In this exercise, the pressure is varied until the maximum zone-centre phonon frequency without LO shift of LiMg (CsCl type) lies within 1.00 cm⁻¹ of 289.83 cm⁻¹. The maximum zone-centre phonon frequency without LO shift is calculated with MEAM in LAMMPS. For this exercise, the available settings are limited to 0, 1.5, 3 and 6 GPa.

Starting at 0 GPa, the result is 274.82 cm⁻¹. Since the starting setting was an extreme one and its result came out too low, the search can only move in one direction. Trying 1.5 GPa gives 284.10 cm⁻¹.

The last two runs, joined by a straight line, point to about 2.4 GPa. At 3 GPa, the nearest setting available, the result is 290.04 cm⁻¹. That is close enough to 289.83 cm⁻¹ to lie within the tolerance, so the search stops after three runs.

To summarise, the next table shows all of these runs in the order they were performed.

```json
[
  {"pressure (GPa)": 0, "max. phonon at Γ, no LO shift (cm⁻¹)": 274.82},
  {"pressure (GPa)": 1.5, "max. phonon at Γ, no LO shift (cm⁻¹)": 284.10},
  {"pressure (GPa)": 3, "max. phonon at Γ, no LO shift (cm⁻¹)": 290.04}
]
```